Candidates are drawn from 13 crystals of three elements, and for each in turn the longitudinal speed of sound is calculated with PBEsol in CP2K 2026.2. The aim is a value of 3.7 km/s, within 0.1 km/s. For each candidate, the volume per atom has already been calculated. The values are as follows.

```
candidate,structure,volume per atom (Å³)
TiWC2,Pmm2,10.4
BaTaO3,cubic perovskite,13.4
ScInN2,P3m1,14.9
GaInN2,P4/mmm,11.4
CaAuSb,half-Heusler,25.6
ScInN2,R-3m,12.0
In2AsN,P-4m2,21.6
CuScO2,R-3m,12.6
PbZrO3,cubic perovskite,14.5
Li2TiAl,Heusler,14.6
RbClO3,R3m,17.9
CaRu4Sb12,Im-3,24.5
SrNbO3,cubic perovskite,13.1
```

Within crystals of three elements, earlier work shows that a lower longitudinal speed of sound is mostly found together with a larger volume per atom, and candidates are chosen accordingly.

1. CuScO2 is taken first. Its longitudinal speed of sound is 6.7 km/s.
2. The result exceeds the target. The next candidate is therefore In2AsN, whose volume per atom is larger at 21.6 Å³, and it yields 4.3 km/s.
3. A linear estimate from the last two results places the target near a volume per atom of 23.9 Å³. The closest remaining candidate is CaRu4Sb12, at 24.5 Å³, which yields 4.5 km/s.
4. The value for CaRu4Sb12 departs from the target rather than approaching it, so the volume per atom is only a partial guide. With the result above the target, CaAuSb follows, having a volume per atom of 25.6 Å³, which is larger. Its result is 3.7 km/s.

As the value meets the target of 3.7 km/s within the tolerance, the search ends with this crystal.